## Minimum direct gap of LaCuSeO (P4/nmm) as a function of biaxial strain in the (001) plane

At which biaxial strain in the (001) plane does the minimum direct gap of LaCuSeO (P4/nmm) reach 1.86 eV, within 0.01 eV? This is determined by calculations with mBJ in VASP 6.6.1. The crystal structures had been relaxed with PBE before these calculations. No settings other than -2, -1, 0 and +2 % were considered in the calculations.

First, a run at −2 % is performed, giving 1.88 eV.

The extreme setting used first gave too high a value. Consequently, only the settings on one side were left to be tried, and the run with −1 % followed, yielding 1.85 eV.

This value lies within the tolerance, so the search was concluded after two runs.

From an interpolation between the runs, exactly 1.86 eV is expected at about −1.33 %.